## Which of the films that contain ruthenium has the density of states near the Fermi level we are after?

Here we search for a density of states near the Fermi level of 0.57 states/eV per atom, within 0.02 states/eV per atom, among 9 films that contain ruthenium. Candidates are calculated one at a time with r2SCAN+rVV10 in the unnamed code.

From earlier calculations we already know the mean nearest-neighbour distance of every candidate. Here they are:

| candidate | crystal structure | film | mean nearest-neighbour distance (Å) |
|---|---|---|---|
| ZrRuP(001) | Pnma | 3.6 Å | 2.407 |
| Al6CoNi3Ru2(010) | Cmmm | 12.5 Å | 2.448 |
| NiRuSi4(101) | P4/mmm | 6.4 Å | 2.300 |
| Ru3W3Se2O10(100) | – | 10 Å, Se at the surface | 1.986 |
| RuWO4(100) | – | 10 Å, O at the surface | 1.915 |
| ThRu2Ge2(100) | I4/mmm | 8.5 Å | 2.547 |
| RuWN(100) | P4/nmm | 7.0 Å | 2.179 |
| Ru3W3S2O10(100) | – | 10 Å, S at the surface | 1.969 |
| PdRu3(111) | Cu3Au type | 8.7 Å | 2.589 |

To choose the next candidate, we use a trend seen in earlier results for films that contain ruthenium: those with a larger mean nearest-neighbour distance mostly have a higher density of states near the Fermi level. Our first run is for NiRuSi4(101), which gives 0.37 states/eV per atom. We need a higher result, which points to a larger mean nearest-neighbour distance. ZrRuP(001), with 2.407 Å, gives 0.57 states/eV per atom. We are within the tolerance now, so the search stops here with this crystal after two runs.